Identifying a crystal with a prescribed effective electron mass among crystals that contain thallium

We searched among 11 crystals that contain thallium for one with an effective electron mass of 0.67 mₑ, within 0.02 mₑ, calculating the effective electron mass with r2SCAN in GPAW for one candidate at a time. The following table gives, for each candidate, the band gap known from earlier calculations.

```
candidate          structure  band gap (eV)
TlCl             zinc blende           3.46
Tl2AgBiCl6             Fm-3m           2.05
KTlPb2I6                Amm2           2.66
AlTlTe2               I4/mcm           0.91
TlI              zinc blende           2.92
TlBr             zinc blende           3.19
TlF                rock salt           2.29
InTlS2                  R-3m           0.94
TlGeI3      cubic perovskite           0.34
NaTlS2                  R-3m           1.09
LiTlCl3                Fm-3m           1.06
```

Among crystals that contain thallium, earlier results indicate that a larger band gap is mostly accompanied by a larger effective electron mass. This relation was used to select the next candidate. The initial calculation, for LiTlCl3, gives 0.28 mₑ. The value falls short of the target, and we therefore selected TlBr, whose band gap of 3.19 eV is larger. Its calculation gives 0.67 mₑ. Its value matches the target of 0.67 mₑ within the tolerance, so this is the crystal that was sought.